**Search over biaxial strain in the (001) plane for a wanted volume per atom of Fe2Ni5Cu (Pmmm)**

The question was at which biaxial strain in the (001) plane the volume per atom of Fe2Ni5Cu (Pmmm) reaches 11.346 Å³, within 0.009 Å³. It was answered by calculations with PBE in VASP 6.6.1. The answer has to be looked for among -0.5, 0, +0.5 and +1 %, since runs are possible at these settings only.

First, a run at 0 % was made, giving 11.276 Å³. It is known that stretching a crystal usually gives it more volume. With the current value too low, the search was therefore moved to +1 %, where 11.365 Å³ was found.

The results at 0 % and +1 % lie on either side of the target. A run at +0.5 %, in between, gave 11.321 Å³. The search ended without a suitable setting. The results for +0.5 % and +1 %, which are neighbours among the available settings, enclose the target of 11.346 Å³, yet both lie outside the tolerance. +1 % comes closest, at 11.365 Å³, and linear interpolation between the two gives about +0.78 % for the target.

The runs referred to above are summarised in the following table, in the order in which they were performed.

```
strain (%)  volume per atom (Å³)
0                         11.276
1                         11.365
0.5                       11.321
```